Matching a required Young's modulus within crystals of space group Pa-3

This entry records a search among 10 crystals of space group Pa-3 for one with a Young's modulus of 331.6 GPa, within 7.0 GPa. Candidates are calculated one after another with r2SCAN+D3(BJ), using VASP. Each candidate's volume per atom is already known from earlier work and is given in the table below.

| candidate | volume per atom (Å³) |
|---|---|
| AlP | 18.581 |
| TiTe2 | 27.053 |
| AlSb | 26.594 |
| RuS2 | 14.679 |
| HfTe2 | 29.297 |
| RuSe2 | 17.495 |
| TiS2 | 17.720 |
| PtS2 | 16.577 |
| TiSe2 | 20.607 |
| AlAs | 20.799 |

Among crystals of space group Pa-3, a larger volume per atom has mostly gone with a lower Young's modulus in earlier results. The search uses this to pick the next candidate. First, AlP is calculated: 145.7 GPa. The result falls short of the target, so a crystal with a smaller volume per atom is needed. RuS2, with 14.679 Å³, gives 328.6 GPa. This crystal is therefore the one that was looked for, and no further candidates need checking.